## Finding the right biaxial strain in the (010) plane for a chosen in-plane stress in W2MoSi6 (C2/m)

The goal is an in-plane stress of -2.804 GPa for W2MoSi6 (C2/m), give or take 0.500 GPa. The question is what biaxial strain in the (010) plane gets there. We use PBEsol calculations in VASP to find out. Runs were possible at a fixed set of settings only. These were -1, -0.5, +0.5 and +1 %.

A first calculation at -1 % gives -5.510 GPa.

The current value is too low. Here the physics helps, since more stretching needs more tensile stress. The next setting is therefore -0.5 %. It gives -2.715 GPa. This is close enough to the target of -2.804 GPa. The search stops after two runs.